The task was to find a crystal with a lattice parameter a of 8.3213 Å, within 0.0200 Å, among 9 crystals of space group Fd-3m that contain oxygen. Calculations used CHGNet 0.3.0 in the chgnet package, one crystal after another. Each candidate came with a known mean atomic mass, shown below.

| candidate | mean atomic mass (u) |
|---|---|
| Cu3O4 | 36.4 |
| RbAlO2 | 36.1 |
| SiO2 | 20.0 |
| Ta2Cd2O7 | 63.5 |
| CsAlO2 | 48.0 |
| KAlO2 | 24.5 |
| Fe3O4 | 33.1 |
| TiO2 | 26.6 |
| Ga3O4 | 39.0 |

For crystals of space group Fd-3m that contain oxygen, earlier data linked mean atomic mass and lattice parameter a. A higher mean atomic mass mostly came with a larger lattice parameter a. That guided which candidate we tried.

The search began with Ga3O4, which gave 8.5912 Å.

That was too high. So a crystal with a lower mean atomic mass came next: RbAlO2, with 36.1 u. It gave 8.1052 Å.

The linear estimate gave a mean atomic mass of about 37.4 u. Cu3O4, at 36.4 u, was the nearest candidate left. Its result was 8.3129 Å.

This was the one. It met the target of 8.3213 Å, and the search ended after three runs.